Looking through films that contain titanium for a given density of states near the Fermi level

Which of these 8 films that contain titanium has a density of states near the Fermi level of 1.692 states/eV per atom, within 0.040 states/eV per atom? The density of states near the Fermi level is calculated for one candidate at a time with PBEsol in GPAW 26.7.0.

Here is the mean nearest-neighbour distance of each candidate, from earlier calculations.

```
candidate     crystal structure                     film  mean nearest-neighbour distance (Å)
TiNbGe2(100)               Cmmm                    3.6 Å                               2.5860
TiCoSi(110)                   –   8 Å, Ti at the surface                               2.2973
Zr2TiN3(001)               Immm                   18.9 Å                               2.1625
Ti3In(0001)            P6_3/mmc                    9.5 Å                               2.7822
TiTaSi2(010)              P-6m2                    8.7 Å                               2.5673
TiTa(100)                  Cmmm                    8.1 Å                               2.7312
TiAl2Cu(110)             P4/mmm                    4.0 Å                               2.5597
Sc2TiN3(110)                  –  10 Å, Ti at the surface                               2.0789
```

The choice is guided by earlier results for films that contain titanium. There, crystals with a larger mean nearest-neighbour distance mostly had a higher density of states near the Fermi level.

1. We start with Zr2TiN3(001) and get 0.470 states/eV per atom.
2. The value falls short, so we pick Ti3In(0001), with a larger mean nearest-neighbour distance of 2.7822 Å. Its result is 1.676 states/eV per atom.

This crystal meets the target, and we stop.